We searched for the strain along [111] under uniaxial stress that brings the effective hole mass of CsMgF3 (cubic perovskite) to 1.309 mₑ within 0.001 mₑ, calculating each setting with r2SCAN in Quantum ESPRESSO. The geometries used here come from earlier relaxations with PBEsol. The available runs are restricted to -3, -1.5, 0, +1.5 and +3 %, and intermediate settings were not computed.

The first run, at 0 %, gives 1.303 mₑ. That falls short of the target. To learn which way to move, we ran a second calculation at −1.5 %, with a result of 1.252 mₑ.

The value moved away from the target, and the next run was therefore at +3 %, on the opposite side. It gives 1.312 mₑ. Between 0 % and +3 % the value passes the target, so +1.5 % is chosen next. The result is 1.309 mₑ. The target, 1.309 mₑ, is thus reached within the tolerance after four runs, and the search ends.

Taken together, the runs described above are shown in the table below in the sequence in which they were done.

\begin{tabular}{lr}
\hline
strain (\%) & hole mass (mₑ) \\
\hline
0 & 1.303 \\
-1.5 & 1.252 \\
3 & 1.312 \\
1.5 & 1.309 \\
\hline
\end{tabular}